Using PBEsol in VASP, we search for the biaxial strain in the (100) plane at which the mean nearest-neighbour distance of Cu2SiSe3 (Cc) equals 2.353 Å to within 0.001 Å. The only settings at which we can run the calculation are 0, +1.5, +3 and +4.5 %.

At +3 %, the first calculation gives a value of 2.344 Å. So far the result is too low. Physics tells us that stretching a crystal usually moves its atoms apart, and following that hint we move to +4.5 %, where the value comes out at 2.352 Å. Since this is within the tolerance of the target, the search ends at this point.